### A search among crystals that contain molybdenum for a given density

The goal was to identify which of 9 crystals that contain molybdenum has a density of 6.518 g/cm³ to within 0.200 g/cm³. For this purpose, the density was calculated with PBEsol in SIESTA, one candidate after another. The mean atomic mass of each candidate is already known and is listed in the following table.

| candidate | mean atomic mass (u) |
|---|---|
| CrMoSi2 (P2_1) | 51.03 |
| Re2MoO9 (Cmmm) | 51.03 |
| TiWMo2Si8 (I-4m2) | 54.02 |
| W2MoSi6 (Fmmm) | 70.24 |
| CuAg2Mo2 (I4mm) | 94.24 |
| WMo3 (P4/mmm) | 117.92 |
| Hf2TiMoO8 (P2) | 52.40 |
| Mo3Si (Pm-3n) | 78.98 |
| TiMo2SnS8 (C2/m) | 51.25 |

The choice of candidates was guided by earlier results for crystals that contain molybdenum, in which a higher mean atomic mass mostly goes together with a higher density.

The search started with Re2MoO9, whose density comes out as 5.766 g/cm³.

This is below the target, so we turned to a crystal with a higher mean atomic mass, namely TiWMo2Si8 (54.02 u), which gives 6.656 g/cm³.

This candidate is accordingly the crystal in question, which brought the search to an end.